Selection among crystals of space group Pnma by maximum atomic spin moment

A crystal with a maximum atomic spin moment of 1.83 μB within 0.20 μB is sought among 12 crystals of space group Pnma. The calculations, performed one candidate at a time, employ PBE+U in VASP 6.6.1. The following table gives the volume per atom of the candidates, taken from previous calculations.

```
candidate  volume per atom (Å³)
Cs2CoSnO3                  26.6
GdZnPt                     20.3
GaCdCoO4                   10.2
LiCrCO4                     9.7
Gd2AlGe3                   21.8
NaTiVO4                    11.6
SrScCrO4                   16.8
MnFeCO4                    11.5
EuInPd                     24.9
EuPt4C                     16.9
Gd2In3Ru2                  22.4
EuYGaSi3                   21.5
```

Within crystals of space group Pnma, a larger volume per atom has mostly been found together with a larger maximum atomic spin moment in previous results, and this observation informs which candidate is examined next.

1. The first candidate is SrScCrO4, with a calculated maximum atomic spin moment of 2.84 μB.
2. The result being too high, the search proceeds to NaTiVO4, whose volume per atom of 11.6 Å³ is smaller. It returns 1.87 μB.

This crystal is therefore the one sought, and the search ends after two runs.